The search asks which of 10 crystals that contain silicon has a minimum direct gap of 4.5 eV, within 0.1 eV. The minimum direct gap is calculated with PBE+D3 in VASP 6.6.1, one candidate at a time. The following table lists the candidates together with their mean atomic masses, which were available beforehand.

| candidate | mean atomic mass (u) |
|---|---|
| SiC (zinc blende) | 20.05 |
| SiC (wurtzite) | 20.05 |
| MgSiN2 (R3m) | 20.10 |
| SiC (P6_3mc) | 20.05 |
| ZnSiN2 (R3m) | 30.37 |
| ZnSiN2 (R-3m) | 30.37 |
| SiSe2 (Ibam) | 62.01 |
| SiO2 (Ima2) | 20.03 |
| Si3N4 (P6_3/m) | 20.04 |
| SiGeS4 (I-4) | 38.16 |

Among crystals that contain silicon, earlier results indicate that a higher mean atomic mass mostly goes with a smaller minimum direct gap, so the search was steered by the mean atomic mass of each candidate. Calculating ZnSiN2 (R-3m) first yields a minimum direct gap of 2.8 eV. The value falls short, so SiO2 is calculated next, as its mean atomic mass of 20.03 u is lower. This gives 5.9 eV. Drawing a straight line through the two most recent results places the target near a mean atomic mass of 24.70 u. The nearest remaining candidate is MgSiN2 (20.10 u), which yields 1.6 eV. That result is too low, so the next candidate is a crystal with a lower mean atomic mass: Si3N4, whose mean atomic mass is 20.04 u. It gives 4.5 eV. This crystal is therefore the one the search was looking for, found after four runs.